# Progress on finding the shear strain between [001] and [100] that gives ZrVSi (P4/nmm) the wanted mean nearest-neighbour distance

At what shear strain between [001] and [100] does the mean nearest-neighbour distance of ZrVSi (P4/nmm) come to 2.605 Å, within 0.002 Å? To answer this, we ran calculations with PBE in Quantum ESPRESSO at a sequence of settings. The calculations could only be carried out at 0, +1.5, +3 and +4.5 %, so the answer has to be read from these settings.

We began at 0 % and obtained 2.617 Å. Since the first result was too high and had come from a setting at the edge of the range, every remaining candidate lay on a single side of it. The search moved to +1.5 %, and this run gave 2.606 Å. That is close enough to the target of 2.605 Å, and no further runs were needed.